## Looking through crystals of three elements for a given bulk modulus

We search 10 crystals of three elements for a bulk modulus of 162.11 GPa, within 6.00 GPa, calculating one candidate at a time with SevenNet-l3i5 in SevenNet 0.13.0.

Here is the mean nearest-neighbour distance for each candidate, taken from earlier calculations.

```
candidate         structure  mean nearest-neighbour distance (Å)
LaPt2Si2             I4/mmm                                2.640
AlIn3Bi4              P-43m                                2.882
ZnSiO3                  R3c                                1.841
Hf2ZnO5                Cmcm                                2.023
Ge2SnPb                 R3m                                2.691
ScInO3                  R-3                                2.098
CsCaF3     cubic perovskite                                2.480
HfNiO3                  R3c                                2.046
NbAlO4             P2_12_12                                1.944
Ru2SiP               Pmc2_1                                2.353
```

If we look at earlier results for crystals of three elements, a larger mean nearest-neighbour distance mostly comes with a lower bulk modulus. We choose the next candidate with that in mind. We begin with HfNiO3 and get 175.44 GPa. The result is above the target, so we go for a larger mean nearest-neighbour distance. With Ru2SiP, at 2.353 Å, we get 120.86 GPa. If we draw a straight line through the last two points, the target sits near a mean nearest-neighbour distance of 2.121 Å. The closest remaining candidate is ScInO3, at 2.098 Å, and it gives 160.01 GPa. Here we find it: this is the crystal we are after.